The aim is to find, among 14 crystals that contain antimony, a crystal whose longitudinal speed of sound is 3.90 km/s, to within 0.04 km/s. Candidates are calculated one after the other using PET-OMAD-S+D3(BJ) in UPET 0.3.1. The table below gives the known mean atomic mass for each candidate.

```
candidate           mean atomic mass (u)
Al2GaInSb4 (P1)                     90.7
In7Sb2As5 (R3m)                    101.6
AlSb (zinc blende)                  74.4
Al3InSb2As2 (C2)                    73.6
In5BiSb4 (R3m)                     127.0
In3SbAsP (Imm2)                     95.4
Al2SbAs (P-4m2)                     62.7
Al2InSb2As (I-4m2)                  81.2
ZnGeSb2 (I-42d)                     95.4
AlIn2Sb3 (C222_1)                  103.7
Ga5SbAs4 (Cm)                       77.0
In5SbAs2P2 (I-4m2)                  90.8
GaIn2Sb2As (Imm2)                  103.0
Ga4InSb5 (I-4m2)                   100.3
```

Earlier results for crystals that contain antimony show that those with a higher mean atomic mass mostly have a lower longitudinal speed of sound, which helps guide the choice.

A first calculation for In5BiSb4 yields a longitudinal speed of sound of 3.30 km/s. The value falls short, so the search turns to AlIn2Sb3, whose mean atomic mass is lower at 103.7 u. Its result is 3.77 km/s. That is too low, so the next candidate has a lower mean atomic mass: In7Sb2As5, with 101.6 u. It gives 3.82 km/s. To bring the value up, a crystal with a lower mean atomic mass is needed. Ga4InSb5, with a mean atomic mass of 100.3 u, gives 3.79 km/s. With Ga4InSb5, the result went the wrong way. The mean atomic mass alone does not decide the outcome, and the search carries on. Since the result is below the target, a crystal with a lower mean atomic mass comes next. In3SbAsP, at 95.4 u, gives 3.92 km/s. So this is the crystal in question, and the search stops after five runs.